Let us find the biaxial strain in the (001) plane at which Sr2ZrRuO6 (I4/m) reaches a density of 5.970 g/cm³, to within 0.010 g/cm³. We try settings one at a time, calculating each with the unnamed code at the PBE level. The available settings are limited to -3, -2, -1 and 0 %.

We start at 0 %. The result is 5.809 g/cm³. The value so far is too low. Since stretching a crystal usually lowers its density, the next setting should be −2 %. It gives 5.972 g/cm³.

That is close enough to the target of 5.970 g/cm³, and we can stop. Interpolated between the calculated points, the exact value of 5.970 g/cm³ falls near −1.98 %.